# Searching single layers for a wanted effective hole mass

Here is how I searched 8 single layers for an effective hole mass of 1.358 mₑ, within 0.050 mₑ. The runs used PW91 in SIESTA 5.4.2, one candidate at a time.

Earlier calculations give the band gap for each candidate:

| candidate | band gap (eV) |
|---|---|
| PbCl2 | 3.083 |
| ScTeI | 1.434 |
| SnSe2 | 0.793 |
| PbI2 | 2.601 |
| ZrSe2 | 0.550 |
| YTeI | 2.058 |
| HfSe2 | 0.720 |
| BiTeI | 1.575 |

For single layers, earlier results show a clear trend. A larger band gap usually means a larger effective hole mass. So I picked candidates with that in mind.

1. First up was HfSe2. The result was 0.183 mₑ.
2. The value was too low, so the next candidate needed a larger band gap. PbI2 has 2.601 eV. Its result was 1.348 mₑ.

That matches 1.358 mₑ within the tolerance. This is the one. It took two runs.